Lattice parameter c of Na2CuCl3 (P-3m1) as a function of pressure

A series of PBEsol calculations with GPAW was used to identify the pressure at which the lattice parameter c of Na2CuCl3 (P-3m1) comes to 8.84 Å, within 0.03 Å. Calculations are available only at the following settings: 0, 3, 6 and 12 GPa.

The search started at 0 GPa with a result of 9.27 Å. It is known that pressure usually shortens the lattice parameters. As the value so far was too high, the search moved to 3 GPa, where the result was 9.04 Å. Drawing a straight line through the two most recent runs gives an estimate of about 5.6 GPa. The nearest setting available is 6 GPa, which yields 8.86 Å. With the target of 8.84 Å reproduced within the tolerance, the search is complete.